Target: a density of 7.269 g/cm³ for HgSnTeSe (Pmm2), with a tolerance of 0.006 g/cm³. The setting to vary is the strain along [010] under uniaxial stress, and the calculations use PBE+SOC in SIESTA. The settings available for the runs are 0, +1.5, +3 and +4.5 %, and no others.

The search opens with a run at 0 %, which gives 7.308 g/cm³. Our value is too high, and stretching a crystal usually lowers its density. The search therefore moves to +1.5 %, where we get 7.267 g/cm³. With 7.267 g/cm³ at +1.5 %, the target is met. In total we needed two runs.